**Which of the crystals of two elements meets the minimum direct gap target**

The question is which of 12 crystals of two elements reaches a minimum direct gap of 7.630 eV, within 0.300 eV. Candidates are calculated one after another using r2SCAN+D3(BJ) in VASP. These calculations use structures previously relaxed with r2SCAN. Candidates with their known mean atomic mass:

| candidate | mean atomic mass (u) |
|---|---|
| Sn3N4 (Fd-3m) | 59 |
| SiGe3 (Imm2) | 61 |
| SnO2 (fluorite) | 50 |
| SnO2 (P6_3/mmc) | 50 |
| CaF2 (rutile) | 26 |
| CaF2 (Pnnm) | 26 |
| CaF2 (Pnma) | 26 |
| SnO2 (I4_1/amd) | 50 |
| SiGe7 (P3m1) | 67 |
| Sb2O3 (Pccn) | 58 |
| ZnTe (wurtzite) | 96 |
| In2S3 (C2/m) | 65 |

In crystals of two elements, mean atomic mass is a useful guide, since earlier results mostly pair a higher mean atomic mass with a smaller minimum direct gap. First candidate: SnO2 (fluorite), with a minimum direct gap of 2.126 eV. To raise the result, the next crystal has a lower mean atomic mass: CaF2 (rutile), at 26 u. Its calculation gives 7.502 eV. That matches the target of 7.630 eV within the tolerance. Search done after two runs.